## Search among crystals that contain tellurium for a target band gap

Target: band gap of 1.7 eV, tolerance 0.1 eV. Candidates: 12 crystals that contain tellurium. Method: PBE0. Program: PySCF 2.15.1. Calculations are made one candidate at a time. The geometries are those obtained from an earlier relaxation with PBEsol.

Each candidate is listed with its mean atomic mass, which does not need to be calculated.

```
candidate,structure,mean atomic mass (u)
Sr4Te3S,Pm-3m,96
SrSnTe2,P4/mmm,115
InCuTe2,I-42d,108
CdHgTeS,P3m1,118
ZnHg2Te3,I-4m2,142
Hg4Te3S,P-43m,152
Hg4Te3Se,P-43m,158
HgZnTe2,P3m1,130
ZnTe,zinc blende,96
Zn2TeS,P3m1,73
SrTe,rock salt,108
Hg3TeS2,P3m1,132
```

The choice is guided by earlier results for crystals that contain tellurium: in these, the band gap is mostly smaller where the mean atomic mass is higher. The search begins with Hg4Te3Se, which gives 0.0 eV. Below target. Selecting a lower mean atomic mass: CdHgTeS, mean atomic mass 118 u, result 0.8 eV. Linear estimate: target at mean atomic mass ≈ 73 u. Nearest remaining candidate: Zn2TeS, mean atomic mass 73 u. Result: 1.7 eV. This is the crystal that was looked for. No further candidates are examined.